Which of 14 films that contain gallium has a band gap of 1.62 eV, within 0.06 eV? The band gap is calculated for one candidate at a time, with PBEsol in VASP.

Earlier calculations give the mean nearest-neighbour distance of each candidate. The table below lists them.

```
candidate,crystal structure,film,mean nearest-neighbour distance (Å)
AlGaAu(110),half-Heusler,4.3 Å,2.60
Al2Ga2In2Sb3As3(100),–,"8 Å, Sb at the surface",2.52
AlGa5N6(10-10),P31m,14.3 Å,1.90
Al3Ga2Sb4As(11-20),R3m,8.6 Å,2.59
AlGaInBiSb4(100),I-4,6.4 Å,2.70
Ga3Bi2Sb(110),–,"13 Å, Sb at the surface",2.70
AlGaInN3(001),P2_1,14.7 Å,1.92
GaInN2(010),Pmc2_1,11.7 Å,1.98
AlGa2P3(100),I-4m2,7.7 Å,2.33
Ga2InP3(010),Imm2,17.7 Å,2.37
GaInP2(11-20),R3m,7.9 Å,2.32
Ga2SbP(11-20),P3m1,4.1 Å,2.37
GaAlSb2(11-20),R3m,6.5 Å,2.66
AlGaAsP(010),Pmc2_1,6.8 Å,2.37
```

Among films that contain gallium, a larger mean nearest-neighbour distance mostly goes with a smaller band gap, according to earlier results. The search made use of this.

First, GaInN2(010) is tried. It gives a band gap of 0.53 eV. This falls short of the target. AlGa5N6(10-10) is chosen next, since its mean nearest-neighbour distance of 1.90 Å is smaller. The result is 2.10 eV. From the last two results, a linear estimate gives a mean nearest-neighbour distance of about 1.92 Å. The next candidate is AlGaInN3(001), with 1.92 Å. It gives 1.61 eV. The crystal meets the condition. The search took three runs.